This search covers 12 crystals that contain titanium and targets a formation energy of −1.09 eV/atom within 0.06 eV/atom. The formation energy is calculated for each candidate in turn, with PET-MAD-S 1.6 in UPET 0.3.1. The table below lists the mean nearest-neighbour distance for every candidate, taken from earlier calculations.

| candidate | structure | mean nearest-neighbour distance (Å) |
|---|---|---|
| Ti4NbRuC3N3 | Pm | 2.11 |
| TiVGe2 | R-3m | 2.51 |
| TiNbSi4 | Amm2 | 2.50 |
| Ti5C2N3 | C2/m | 2.13 |
| TiPbS3 | cubic perovskite | 2.58 |
| Ti2AlCu | I4/mmm | 2.76 |
| TiNbRu2 | Heusler | 2.71 |
| TiTa3C4 | Pm-3m | 2.22 |
| TiTaSi2Ge2 | C2 | 2.57 |
| HfTi2TaN4 | I-4m2 | 2.15 |
| HfTiSi4 | C2/m | 2.51 |
| TiTaIr4 | F-43m | 2.71 |

In earlier results for crystals that contain titanium, candidates with a larger mean nearest-neighbour distance were mostly those with a higher formation energy. This informs which one we try next.

1. We start with TiPbS3, which gives −1.01 eV/atom.
2. The value is above the target. The next candidate should have a smaller mean nearest-neighbour distance. TiVGe2 has 2.51 Å, and it gives −0.24 eV/atom.
3. The result for TiVGe2 moved away from the target, against the rule of thumb, so the mean nearest-neighbour distance is not all that counts. We continue the search. To bring the value down, the search moves to a smaller mean nearest-neighbour distance and takes Ti4NbRuC3N3 (2.11 Å), which gives −1.09 eV/atom.

With this result the crystal meets the target of −1.09 eV/atom, and we stop after three runs.